### Selection of a crystal with a given volume per atom from crystals of space group P-3m1 that contain fluorine

For 11 crystals of space group P-3m1 that contain fluorine, the volume per atom is computed one by one with PBE using Quantum ESPRESSO, until a value of 13.239 Å³ within 0.200 Å³ is found.

Known values of the mean atomic mass are given for all candidates in the following table.

```
candidate  mean atomic mass (u)
Cs2TiF6                    47.5
Na2TiF6                    23.1
K2LiFeF6                   25.5
Rb2LiFeF6                  34.8
Ca2PbF6                    44.6
Rb2TiF6                    37.0
MgPb2F6                    61.4
Na2LiFeF6                  22.3
TiTl2F6                    63.4
Ba2MgF6                    45.9
Rb2SnF6                    44.8
```

For crystals of space group P-3m1 that contain fluorine, a larger volume per atom has mostly been found together with a higher mean atomic mass in earlier results, and candidates are chosen on this basis.

Starting with MgPb2F6, the result is 15.664 Å³.

Too high a value calls for a lower mean atomic mass, and Ca2PbF6, with 44.6 u, is calculated next, yielding 15.280 Å³.

Since the result is too high, a lower mean atomic mass is required. The candidate Rb2LiFeF6 (34.8 u) gives 16.407 Å³.

The result for Rb2LiFeF6 moved away from the target, contrary to the rule of thumb, so the mean atomic mass is evidently not the only factor. The search is continued. As the value lies above the target, Na2LiFeF6 is selected, having a lower mean atomic mass of 22.3 u. It gives 13.373 Å³.

Accordingly, Na2LiFeF6 is the crystal sought, its value of 13.373 Å³ meeting the target of 13.239 Å³.